This search asks which uniaxial strain along z gives Ir (fcc) a pressure of 4.3 GPa, with a tolerance of 0.4 GPa. The answer comes from a series of calculations with PBE in the unnamed code. Only -3, -2.5, -2, -1.5, -1, -0.5, +0.5, +1, +1.5, +2, +2.5 and +3 % are available as settings for the runs, and any answer must be chosen from among them.

At -1 %, the starting point of the search, the result is 3.6 GPa. Since the result so far is too low and since stretching a crystal lowers the pressure in it, the sensible next step is -2.5 %. Running it gives 9.5 GPa.

The target is bracketed by the runs at -2.5 % and -1 %. A run at -1.5 %, between them, gives 5.5 GPa. Here the search ends without a match. The settings -1.5 % and -1 % sit next to each other, and the target 4.3 GPa falls between their results, but both miss it by more than the tolerance allows. The nearest is -1 %, which gives 3.6 GPa, and drawing a straight line between the two results suggests the target would be met at about -1.18 %.